The question is which biaxial strain in its plane gives WMo2TeSeS4 (single layer) a mean nearest-neighbour distance of 2.455 Å, with a tolerance of 0.004 Å. Runs with Stillinger-Weber in LAMMPS 22 Jul 2025 settle it. The calculations cover only the settings -3, -1.5, 0, +1.5 and +3 %.

We start the search at 0 %, which gives 2.437 Å. The value so far is too low. Since stretching a crystal usually moves its atoms apart, the next run moves to +3 %, which gives 2.472 Å.

From a linear estimate through the last two points, the target lies at about +1.5 %. At +1.5 %, the closest available setting, the calculation gives 2.455 Å. With this value inside the tolerance, the search stops. It takes three runs in all.

For reference, the next table gathers all of these runs in the sequence in which they were performed.

```
strain (%)	mean nearest-neighbour distance (Å)
0	2.437
3	2.472
1.5	2.455
```